## A crystal with a chosen electron affinity among films with (11-20) faces that contain sulfur

This search covers 11 films with (11-20) faces that contain sulfur. The target electron affinity is 4.075 eV, within 0.030 eV. Candidates are calculated one after the other with LDA in CP2K. Earlier calculations give the band gap of each candidate. The table lists them.

```
candidate,crystal structure,film,band gap (eV)
Al2CS(11-20),R3m,6.9 Å,1.058
GeSnTeS(11-20),R3m,8.3 Å,0.674
Zn3Cd2Se2S3(11-20),R3m,7.9 Å,2.005
Pb3SeS2(11-20),P-3m1,8.4 Å,1.024
Zn7Al7Sb2P5S7(11-20),–,"13 Å, Sb at the surface",1.527
CdHgSeS(11-20),R3m,4.2 Å,1.557
Hg2TeS(11-20),R3m,6.6 Å,0.808
MgZnSeS(11-20),P3m1,6.1 Å,2.607
SnPbTeS(11-20),R3m,6.5 Å,0.339
CdZnS2(11-20),P3m1,3.9 Å,2.685
NaBiS2(11-20),R-3m,8.0 Å,1.554
```

For films with (11-20) faces that contain sulfur, earlier results link band gap and electron affinity. A larger band gap mostly comes with a smaller electron affinity. The choice below follows this.

The search starts with Zn7Al7Sb2P5S7(11-20). Result: 4.119 eV.

The last result is too high, so the search moves to a larger band gap. CdHgSeS(11-20) (1.557 eV) gives 4.104 eV.

With 4.104 eV, CdHgSeS(11-20) meets the target. The search ends after two runs.